The question is which of 12 films that contain rhodium has a maximum atomic spin moment of 1.8 μB, within 0.1 μB. We calculate the maximum atomic spin moment with PBEsol in VASP, one candidate at a time. Earlier calculations give us the density of states near the Fermi level for each candidate. They are collected here:

| candidate | crystal structure | film | DOS within 0.2 eV of the Fermi level (states/eV per atom) |
|---|---|---|---|
| FePdRh2(110) | – | 8 Å, Fe at the surface | 1.4 |
| Ti3Mn3Rh3Ge2Sn(110) | – | 13 Å, Sn at the surface | 0.6 |
| Mn2Fe3Rh5(110) | – | 10 Å, Mn at the surface | 1.0 |
| Ti5Al3Rh2(110) | – | 10 Å, Rh at the surface | 1.0 |
| AlFe2Rh(110) | – | 8 Å, Rh at the surface | 1.1 |
| NiPtRh(0001) | – | 13 Å, Rh at the surface | 1.4 |
| MnRh2Ge(110) | Heusler | 6.4 Å | 0.8 |
| CoRh(001) | C2/m | 11.8 Å | 1.4 |
| MnFeRh2(110) | – | 8 Å, Fe at the surface | 1.1 |
| MnRh2Sn(110) | Heusler | 4.4 Å | 0.7 |
| Ni2Rh3(111) | – | 11 Å, Ni at the surface | 1.8 |
| Co4Pt2Rh3(001) | – | 12 Å, Pt at the surface | 1.5 |

The choice is guided by earlier results for films that contain rhodium, in which a higher density of states near the Fermi level mostly came with a smaller maximum atomic spin moment.

So we try FePdRh2(110) first, and the maximum atomic spin moment is 3.2 μB. Since that's too high, we look for a higher density of states near the Fermi level. For Ni2Rh3(111) the density of states near the Fermi level is 1.8 states/eV per atom, and the result is 0.6 μB. A straight line through the last two results puts the target at a density of states near the Fermi level of about 1.6 states/eV per atom. Of the crystals left, Co4Pt2Rh3(001) comes nearest with 1.5 states/eV per atom, and it gives 1.8 μB. This result falls within the tolerance, which makes this crystal the one being looked for.